The target is a density of 4.819 g/cm³ for GaAlN2 (Pmn2_1), to within 0.007 g/cm³. The setting varied is pressure, and each run uses TPSS in VASP 6.6.1. Calculations are available only at the following settings: 0, 2, 4 and 6 GPa.

The search begins at 0 GPa, with a result of 4.680 g/cm³. At this point the value is too low. From physics, pressure raises the density, so 2 GPa comes next, with a result of 4.727 g/cm³. Drawing a straight line through the two latest results puts the target near 5.9 GPa. At 6 GPa, the nearest setting, the result is 4.818 g/cm³. The search is complete after three runs, since the result lies within the tolerance.